# A crystal with the wanted density of states at the Fermi level among elemental crystals

To find which of 12 elemental crystals reaches a density of states at the Fermi level of 1.343 states/eV per atom (within 0.050 states/eV per atom), I calculated candidates one after the other using PBEsol in GPAW 26.7.0.

I have listed the volume per atom for every candidate below, as known from earlier calculations.

```
candidate  structure  volume per atom (Å³)
Ta               fcc                  18.2
Nb               bcc                  17.5
Te             Pm-3m                  31.1
Pt               fcc                  15.1
Sn           diamond                  34.7
Ag               bcc                  16.8
Rh               fcc                  13.6
W                fcc                  16.0
Mn               hcp                  10.4
Ta               bcc                  17.7
Ni               bcc                  10.5
Co               fcc                  10.5
```

Earlier results for elemental crystals show that those with a larger volume per atom mostly have a lower density of states at the Fermi level, so I used that to guide the choice.

Starting with Pt, I got a density of states at the Fermi level of 1.968 states/eV per atom. To bring the value down, I chose Ta (fcc), with a larger volume per atom of 18.2 Å³, and it gave 1.179 states/eV per atom. A straight line through the last two results puts the target at a volume per atom of about 17.6 Å³. Of the candidates left, Ta (bcc) comes nearest (17.7 Å³), and it gave 1.276 states/eV per atom. With the result too low, Ag came next because of its smaller volume per atom (16.8 Å³). It gave 0.285 states/eV per atom. With Ag, the value went the wrong way despite the rule of thumb. The volume per atom evidently isn't the whole story. To bring the value up, I chose W, with a smaller volume per atom of 16.0 Å³, and it gave 1.331 states/eV per atom. That puts it within the tolerance, so I stopped the search with this crystal.